Locating a wanted mean nearest-neighbour distance among crystals of space group P6_3/mmc

This entry searches 10 crystals of space group P6_3/mmc for a mean nearest-neighbour distance of 2.265 Å within 0.020 Å, calculating one candidate at a time by PBEsol in GPAW.

For every candidate I already have the mean atomic mass, as the following table shows.

```
candidate  mean atomic mass (u)
NaH                       12.00
ScReC2                    63.80
CsYO2                     63.45
Nb2BS                     57.17
MnWSn                    119.16
Ti3GaC2                   39.56
MnSi                      41.51
SiSn                      73.40
YS                        60.48
Cs3AgO                   104.52
```

Earlier results for crystals of space group P6_3/mmc show that those with a higher mean atomic mass mostly have a larger mean nearest-neighbour distance, and I use this to guide the choice. For YS, the first candidate, the result is 2.659 Å. To bring the value down I take NaH, whose mean atomic mass of 12.00 u is lower. It yields 2.274 Å. So this is the crystal the search was meant to find.